Target density of RuSb2 (Pnnm): scan over biaxial strain in the (001) plane

The question was at which biaxial strain in the (001) plane the density of RuSb2 (Pnnm) would come to 8.44 g/cm³, with a tolerance of 0.03 g/cm³. Calculations with PBE in VASP 6.6.1 were used to answer it. Only the settings -2.4, -1.2, 0, +1.2 and +2.4 % were accessible to the calculations.

The first run, at -1.2 %, gave 8.90 g/cm³. The next setting followed from physics: stretching a crystal usually lowers its density. As the value was too high, we ran 0 %, which gave 8.75 g/cm³.

Drawing a straight line through the last two results gave about +2.5 % for the target. The run at +2.4 %, the nearest possible setting, gave 8.44 g/cm³. This was within the tolerance, and the search ended there.